Starting from 15 crystals that contain germanium, candidates were calculated one by one with SevenNet-l3i5 in SevenNet 0.13.0 to find one with a shear modulus of 27.96 GPa, within 4.00 GPa. Values of the volume per atom were available from earlier calculations for all candidates. They are collected in the table below.

\begin{tabular}{lrr}
\hline
candidate & structure & volume per atom (Å³) \\
\hline
NiPd3Si3Ge & Pm & 14.730 \\
SiGeSn2O8 & Cmm2 & 10.650 \\
Si3GeO8 & Immm & 8.399 \\
HfTiSi2Ge2 & C2 & 16.155 \\
SiGeSn2O6 & R3 & 14.905 \\
Mg2TiGeO6 & R3 & 10.329 \\
Cr3Fe3Ge2 & Amm2 & 11.964 \\
Co3PtSiGe3 & Pm & 13.839 \\
Si7Ge4PbC4 & P3m1 & 16.697 \\
TiNbSi3Ge & C2 & 14.887 \\
Si2Ge11Sn3 & Pm & 25.458 \\
Pd2Pt2GeSn & Pmmm & 18.419 \\
PtRu3SiGe3 & Pm & 15.100 \\
MoSiGe & P4/mmm & 14.610 \\
Si5Ge6Pb & Cm & 23.446 \\
\hline
\end{tabular}

For crystals that contain germanium, earlier results indicated that the shear modulus is mostly lower where the volume per atom is larger. This was used to pick candidates.

The search started from Si3GeO8, which gave 165.86 GPa.

Being too high, this pointed to a crystal with a larger volume per atom. The choice was Si5Ge6Pb, with 23.446 Å³, and it gave 30.68 GPa.

The search ended here, since this crystal was the one being looked for.